Which of 8 crystals of four elements has a volume per atom of 12.7 Å³, within 0.6 Å³? I calculate the volume per atom candidate by candidate with r2SCAN in VASP. The mean atomic mass is already known for each candidate:

```
candidate	mean atomic mass (u)
Ga2In2SbAs3 (Pmm2)	89.45
AlInCd2O5 (P6_3/mmc)	49.62
La2TiRuO6 (P4/mmm)	52.28
AlGaIn2As4 (Cm)	78.25
Zn2AlIn3O8 (R-3m)	45.01
In2CuAuTe4 (I-4)	125.07
SrCaNb2O6 (P4/mmm)	40.95
Ta2Nb2AsP3 (Pmm2)	89.44
```

In earlier results for crystals of four elements, the ones with a higher mean atomic mass have mostly shown a larger volume per atom. This guides which candidate I try next.

For the first candidate, AlGaIn2As4, the result is 25.5 Å³.

Since the result exceeds the target, I choose SrCaNb2O6, with a lower mean atomic mass of 40.95 u. It yields 13.0 Å³.

The result is close enough to 12.7 Å³, so this crystal is my answer.